**Biaxial strain in the (001) plane as a control parameter for the minimum direct gap of Ge2SiN4 (I-42d)**

The biaxial strain in the (001) plane at which the minimum direct gap of Ge2SiN4 (I-42d) equals 2.985 eV within 0.020 eV is sought. Calculations are carried out with PBEsol in VASP 6.6.1. Runs are possible at the following settings only: -3.6, -2.4, -1.2 and 0 %.

The first run is made at 0 % and gives 2.679 eV.

Because the first run was placed at the end of the available range and its value was too low, the search is restricted to the settings on one side. The next run uses -1.2 %, and 2.844 eV is obtained.

A straight line through the last two runs reaches the target at about -2.2 %. The nearest available setting, -2.4 %, is used next and gives 2.989 eV.

This result is accepted as within the tolerance, and the search is concluded.